Using Quantum ESPRESSO with PBEsol, candidates among 13 films with (010) faces are calculated one by one until one has an ionisation energy of 5.1 eV, within 0.1 eV. Listed here: band gap for every candidate, taken from earlier calculations.

| candidate | crystal structure | film | band gap (eV) |
|---|---|---|---|
| LiBO2(010) | P2_1/c | 10.9 Å | 5.30 |
| Sc3AlN4(010) | P2_1/m | 4.6 Å | 1.16 |
| Sc2Al4Ga3N9(010) | – | 14 Å, Sc at the surface | 1.47 |
| Bi4Te3S3(010) | Cm | 8.4 Å | 0.88 |
| Al3Ga2As3P2(010) | Cm | 4.0 Å | 1.82 |
| Na3PN2O6(010) | Imm2 | 10.5 Å | 2.38 |
| Na3In2CoO6(010) | C2/m | 4.7 Å | 0.29 |
| YGa2InN4(010) | – | 12 Å, Y at the surface | 0.72 |
| CsPbI3(010) | Pnma | 9.5 Å | 2.70 |
| V2O5(010) | Pmmn | 11.7 Å | 1.22 |
| Li2TaNbO6(010) | Amm2 | 13.1 Å | 3.40 |
| MnCd2S3(010) | Imm2 | 6.0 Å | 0.76 |
| Y2HfGeO7(010) | Cm | 9.3 Å | 3.69 |

Earlier results for films with (010) faces show that those with a larger band gap mostly have a higher ionisation energy. This guides the choice.

1. The first calculation, for Li2TaNbO6(010), gives 7.7 eV.
2. The result is above target. Next comes YGa2InN4(010), whose band gap is smaller at 0.72 eV, and it gives 3.0 eV.
3. On a linear estimate, the required band gap is about 1.92 eV. The nearest remaining crystal, Al3Ga2As3P2(010) with 1.82 eV, gives 5.6 eV.
4. Linear estimate: target at a band gap near 1.61 eV. Of the remaining candidates, Sc2Al4Ga3N9(010) at 1.47 eV comes closest. Result: 3.4 eV.

Search ends without a match. From the results so far and the rule guiding the search, the wanted crystal should have a band gap between 1.47 eV and 1.82 eV, but none of the untried candidates falls in that range. Closest result: Al3Ga2As3P2(010), with 5.6 eV. Total: four runs.